Screening of crystals of space group R-3m that contain nitrogen for a set density

This search looks among 13 crystals of space group R-3m that contain nitrogen for a density of 3.68 g/cm³, within 0.20 g/cm³, calculating one candidate at a time with r2SCAN in the unnamed plane-wave code. The mean atomic mass of each candidate is already known and is listed below.

```
candidate  mean atomic mass (u)
ScAlN2                       25
Sc3Ga2N5                     34
MgZn3C4N8                    24
Zr3NbC2N2                    52
ZrSi5N8                      25
Hf2Nb3N5                     71
ScInN2                       47
Sc4AlN5                      28
YHfN2                        74
ZrTi4N5                      35
Li2Pt3SN8                    53
ScTiN2                       30
ScGaN2                       36
```

The choice is guided by earlier results for crystals of space group R-3m that contain nitrogen: those with a higher mean atomic mass mostly have a higher density.

The first candidate is ScInN2, with a density of 6.50 g/cm³. Too high. Next comes MgZn3C4N8, whose mean atomic mass is lower at 24 u, and it gives 3.71 g/cm³. Here the result falls within the tolerance, identifying this crystal as the one looked for.